PBE calculations in VASP 6.6.1, one candidate at a time, seek a work function of 4.41 eV (within 0.02 eV) among 12 films with (100) faces that contain tin. The mean nearest-neighbour distance of each candidate is known from earlier calculations:

| candidate | crystal structure | film | mean nearest-neighbour distance (Å) |
|---|---|---|---|
| Al3Ag2Sn3(100) | – | 10 Å, Sn at the surface | 2.843 |
| SnPb2Bi3(100) | – | 9 Å, Pb at the surface | 3.140 |
| NiCu2Sn(100) | Ama2 | 4.3 Å | 2.549 |
| LaCu2Sn2(100) | P4/nmm | 9.0 Å | 2.731 |
| SnBi(100) | – | 9 Å, Sn at the surface | 3.121 |
| La3Al2Ga3Sn(100) | – | 13 Å, Sn at the surface | 2.874 |
| CuAgAu2Sn2(100) | Immm | 8.1 Å | 2.725 |
| Mn2FeSn(100) | Ama2 | 8.6 Å | 2.582 |
| AuSn2(100) | Pbca | 7.1 Å | 2.765 |
| PdSn(100) | Pnma | 12.3 Å | 2.705 |
| Cu3Sn(100) | Pmmn | 4.3 Å | 2.613 |
| SnPb2Sb3(100) | – | 9 Å, Pb at the surface | 3.060 |

Among films with (100) faces that contain tin, those with a larger mean nearest-neighbour distance have mostly had a smaller work function in earlier results, and the choice of candidates follows this.

For PdSn(100), the first candidate, the work function is 4.32 eV. The result is too low, so Cu3Sn(100) follows, with a smaller mean nearest-neighbour distance of 2.613 Å. It yields 4.42 eV. This crystal meets the target 4.41 eV within the tolerance and ends the search after two runs.